**Searching films with (11-20) faces for a given ionisation energy**

So we have 15 films with (11-20) faces to pick from. Target ionisation energy: 4.80 eV, tolerance 0.20 eV. Calculations are PBE+D3(BJ) in Quantum ESPRESSO 7.5, one crystal at a time. The geometries here were relaxed with PBE first. These calculations used them as they were.

Earlier calculations gave the band gap for every candidate. The table lists them.

```
candidate           crystal structure                    film  band gap (eV)
Ga2SbAs(11-20)                    R3m                   8.5 Å            0.8
AlGaPN(11-20)                    P3m1                   7.0 Å            1.5
Al2O3(11-20)                      R-3                   7.3 Å            3.6
Na3BrCl2(11-20)                 P-6m2                   6.0 Å            4.0
MgZnO2(11-20)                    P3m1                   4.9 Å            2.2
GaInAsP(11-20)                    R3m                  12.4 Å            0.9
Si3PbC4(11-20)                   P3m1                   8.1 Å            0.3
CsLaNF(11-20)                     R3m                   7.7 Å            0.7
GaInAsN(11-20)                      –  8 Å, As at the surface            0.5
In2AsP(11-20)                     R3m                   8.6 Å            1.0
Al2Ga2SbP2N(11-20)                  –   8 Å, N at the surface            1.3
Al3As2P(11-20)                   P3m1                   8.0 Å            1.2
RbClO3(11-20)                     R3m                  12.1 Å            5.2
Cs2O(11-20)                         –  8 Å, Cs at the surface            0.6
CdTe(11-20)                  wurtzite                   7.0 Å            1.8
```

For films with (11-20) faces, a larger band gap mostly goes with a higher ionisation energy. That is what earlier results show. So it guides our choice. Start with GaInAsP(11-20). It comes out at 5.06 eV. Above target. Next is Cs2O(11-20), whose band gap is smaller, at 0.6 eV. We get 2.02 eV. Below target. Next is Ga2SbAs(11-20), whose band gap is larger, at 0.8 eV. We get 4.72 eV. This crystal fits. The search ends here.